### Finding a crystal of the desired band gap among crystals that contain selenium

Calculations with HSE06 in PySCF 2.15.1 were made one candidate at a time to find which of 13 crystals that contain selenium had a band gap of 1.359 eV, with a tolerance of 0.060 eV. Before these calculations, the structures had been relaxed with a different method, PBE.

Already known for all candidates was the mean atomic mass, as shown in the following table.

```
candidate,mean atomic mass (u)
CaSe (rock salt),60
Cd4Te2SeS (P3m1),102
Cd2PbSeS2 (P3m1),96
TlBiTeSe (C2/m),155
Hg2TeSe (P3m1),152
ZnCdSe2 (P-4m2),84
Cd2SeS (P3m1),84
SnPb2SeS2 (P3m1),113
HgSe (P3_221),140
Cd3HgSeS3 (Pm),89
Pb2SeS (R-3m),131
SnPb3SeS3 (Pm-3m),114
Pb4TeSeS2 (P2/m),137
```

The selection was guided by earlier results for crystals that contain selenium, in which the band gap was mostly smaller where the mean atomic mass was higher. The first crystal calculated was TlBiTeSe. Its band gap came out at 0.701 eV. The result fell short of the target, and a candidate with a lower mean atomic mass was chosen, Pb2SeS at 131 u. This gave 0.924 eV. Too low a value led to SnPb3SeS3, whose mean atomic mass of 114 u was lower. The calculation gave 0.282 eV. For SnPb3SeS3, the value moved away from the target rather than toward it. This showed that the mean atomic mass did not decide everything, and the search was continued. Since the result was too low, the search moved to ZnCdSe2, a crystal with a lower mean atomic mass of 84 u. Its value was 1.378 eV. The crystal examined last was accordingly the one being looked for.